**Mean nearest-neighbour distance of Lu2Si2O7 (C2/m) as a function of pressure**

For Lu2Si2O7 (C2/m), the pressure is to be found at which the mean nearest-neighbour distance equals 1.7166 Å to within 0.0020 Å. The question is answered by calculations with PET-OMat-S, using UPET. No settings other than 0, 4, 8, 12 and 16 GPa were considered in the calculations.

At 0 GPa, the first run yields 1.7443 Å. The next run used 8 GPa, which gave 1.7240 Å. This setting was chosen on the side indicated by physics, since pressure usually brings the atoms closer together and the preceding value was too high. A linear estimate through the last two results gives about 10.9 GPa. The closest available setting, 12 GPa, is used next and yields 1.7152 Å. The deviation from the target is within the tolerance. The search was therefore closed.